**Single layers that contain sulfur with a given minimum direct gap**

Which of 10 single layers that contain sulfur has a minimum direct gap of 0.89 eV, within 0.05 eV? The minimum direct gap is calculated with r2SCAN in VASP, one candidate at a time. For each candidate, the mean nearest-neighbour distance is known from earlier calculations:

```
candidate,mean nearest-neighbour distance (Å)
InGe2SbS5,2.645
Sc2Ge2S5,2.597
PtSnSe3S,2.504
Ge2BiSbS5,2.699
ZrPtSe3S,2.522
Sc2GeS4,2.503
Al3TeSeS,2.421
GeSn2S6,2.461
Al3Se2S,2.390
HfSnS4,2.547
```

Within single layers that contain sulfur, earlier data link a larger mean nearest-neighbour distance with a smaller minimum direct gap in most cases. This guides the choice, and the rule is not applied beyond single layers that contain sulfur. First candidate: Sc2Ge2S5, giving 1.17 eV. This is too high, so a crystal with a larger mean nearest-neighbour distance is next: InGe2SbS5, with 2.645 Å. It gives 0.97 eV. A straight line through the last two results puts the target at a mean nearest-neighbour distance of about 2.664 Å. Ge2BiSbS5 comes nearest among those left (2.699 Å) and gives 0.90 eV. This matches the target of 0.89 eV within the tolerance, so the crystal is the one looked for.